Among 9 films that contain titanium, we want one whose work function is 3.29 eV, within 0.04 eV. The work function comes from PBEsol calculations in VASP, one crystal at a time. The table below shows the mean nearest-neighbour distance for each candidate. These values come from earlier calculations.

```
candidate,crystal structure,film,mean nearest-neighbour distance (Å)
Ti3In(0001),P6_3/mmc,7.1 Å,2.85
Sc3Ti2N5(001),–,"11 Å, Ti at the surface",2.08
ZrTiSi4(110),F222,8.5 Å,2.54
TiNiSi4(101),P4/mmm,9.5 Å,2.36
TiCrN2(110),P4/mmm,8.3 Å,2.02
TiMoN2(11-20),P-6m2,5.2 Å,1.96
TiAg(100),P4/nmm,10.1 Å,2.75
TiPt(001),Pmma,14.5 Å,2.69
Ti2V2CN(100),C2/m,10.2 Å,1.99
```

Among films that contain titanium, the work function is mostly larger where the mean nearest-neighbour distance is larger. This is known from earlier results. We choose candidates with it in mind. The first candidate is Ti3In(0001). The calculation gives 4.26 eV. The value is above the target. So the next crystal should have a smaller mean nearest-neighbour distance. TiNiSi4(101) has 2.36 Å, and it gives 5.02 eV. For TiNiSi4(101), the value went the wrong way. The rule of thumb does not hold here. The mean nearest-neighbour distance is not the only factor. The search goes on. Since the last result was too high, a candidate with a smaller mean nearest-neighbour distance was taken. For TiMoN2(11-20) (1.96 Å), 3.31 eV was obtained. The search ends here, after three runs. This is the crystal we looked for.